The question is which strain along [001] under uniaxial stress brings the band gap of Ba2HfTiO6 (Amm2) to 2.99 eV, within 0.01 eV. Calculations with PBE in Quantum ESPRESSO answer it. The set of possible settings is limited to -2.4, -1.2, 0, +1.2 and +2.4 %.

The first run, at 0 %, gives 2.91 eV. The value falls short of the target. One run cannot show which way to go. A second run at +2.4 % gives 2.99 eV. This is within the tolerance. The search ends.